Finding the strain along [0001] under uniaxial stress that gives Si3Ge3N8 (R3) a target transverse strain

I searched for the strain along [0001] under uniaxial stress at which the transverse strain of Si3Ge3N8 (R3) comes to 0.62 %, with a tolerance of 0.06 %, running PBEsol in GPAW 26.7.0. I can only run the calculations at -3, -1.5, +1.5 and +3 %, so the answer has to come from one of those settings.

My first run was at +3 %, which gives -0.61 %. The current value is too low. I went to -1.5 % because a crystal that is stretched in one direction usually shrinks across it, and that run returned 0.32 %. The straight line through the last two results hits the target around -3.0 %. The closest setting is -3 %, and that gives 0.64 %. Since this is within the tolerance, I ended the search here.

Here are all the runs I just described, in the order I made them:

```
strain (%),transverse strain (%)
3,-0.61
-1.5,0.32
-3,0.64
```